Objective: a mean nearest-neighbour distance of 2.070 Å ± 0.040 Å among 12 crystals that contain calcium. Method: PET-OMat-S in UPET, one candidate per run.

The known mean atomic mass of each candidate is listed below.

```
candidate	structure	mean atomic mass (u)
CaZn2P2	P-3m1	46.56
Ca2TiReO6	Fm-3m	41.02
SrCa3Si8	C222	36.04
CaSiGe	P3m1	46.93
Ca2CdPd	Amm2	74.75
CaZrPd6B	P4mm	86.74
CaZrPd4P4	C2/m	68.09
CaLi2SiO4	P3_121	18.25
Ca2CuO3	Immm	31.95
Ca2HfMnBi4	P-4m2	143.69
CaMgFe4O8	R3m	29.70
CaNi2Si	P6_3/mmc	46.39
```

The choice of candidates follows a trend seen earlier for crystals that contain calcium. Where the mean atomic mass is higher, the mean nearest-neighbour distance is mostly larger as well. The first candidate is CaNi2Si. Its mean nearest-neighbour distance comes out as 2.464 Å. This is too high, so a crystal with a lower mean atomic mass is next: CaLi2SiO4, with 18.25 u. It gives 1.814 Å. Fitting a straight line to the last two results gives a mean atomic mass near 29.33 u. CaMgFe4O8, with 29.70 u, is closest among those left and returns 2.006 Å. A straight line through the last two results puts the target at a mean atomic mass of about 33.52 u. Of the remaining candidates, Ca2CuO3 (31.95 u) is nearest. It gives 2.064 Å. That matches the target of 2.070 Å, so this crystal is the one sought. The search is complete after four runs.